Using Quantum ESPRESSO with PBE, we search for the biaxial strain in the (001) plane at which AlGa3In2N6 (Pm) has a volume per atom of 12.664 Å³, to within 0.030 Å³. Runs can be done at -1.5, -0.75, 0, +0.75 and +1.5 %, but not at any setting in between or beyond.

At 0 %, the first result is 12.963 Å³. The current result is too high. Given that stretching a crystal usually gives it more volume, the setting -0.75 % is the sensible next step, and it yields 12.810 Å³. From a straight line through the two latest results, the target should be reached at about -1.47 %. Running at -1.5 %, the nearest option, gives 12.662 Å³. This result is close enough, so no further runs are needed.